## Finding the biaxial strain in the (001) plane that gives Cs2TlBiBr6 (Fm-3m) a chosen minimum direct gap

The question here is which biaxial strain in the (001) plane brings the minimum direct gap of Cs2TlBiBr6 (Fm-3m) to 1.852 eV, with a tolerance of 0.009 eV. The runs were done with revPBE+D3(BJ) in VASP. We took the structures as relaxed with PBE and did not relax them again. We can run the calculations at -0.75, 0, +0.75 and +1.5 %, and at no other settings.

We start at 0 % and obtain 1.806 eV.

The value is below the target. Since one run gives no direction, we try +0.75 % next, which gives 1.856 eV.

This meets the target of 1.852 eV within the tolerance, so no further runs are needed. In total the search took two runs.